The search runs over 8 crystals that contain barium. The target elastic constant C11 is 233 GPa, within 8 GPa. One candidate at a time gets a SevenNet-l3i5 calculation in SevenNet 0.13.0.

Earlier calculations already give the formation energy for each candidate. The table shows them.

| candidate | formation energy (eV/atom) |
|---|---|
| Ba3HfSn2O9 (P-3m1) | -2.60 |
| Ba2SrHf3O9 (P-3m1) | -3.38 |
| BaSrAs (I4/mmm) | -0.83 |
| BaCuSnSe4 (I4mm) | -0.54 |
| Ba2CuO2F (R-3m) | -2.39 |
| Ba2CeNbO6 (P4/mmm) | -2.92 |
| Ba3Zr2HfO9 (P-3m1) | -3.28 |
| BaTiO3 (cubic perovskite) | -3.08 |

Here is a rule of thumb for crystals that contain barium. When the formation energy is higher, the elastic constant C11 is mostly lower. Earlier results support this, and we use it to choose.

The search begins with Ba3Zr2HfO9. Its elastic constant C11 is 270 GPa. The value is above the target. Next comes a crystal with a higher formation energy: Ba2CeNbO6, at -2.92 eV/atom. Its result is 235 GPa. That is close enough to the target. This crystal is the one, and it took two runs to find.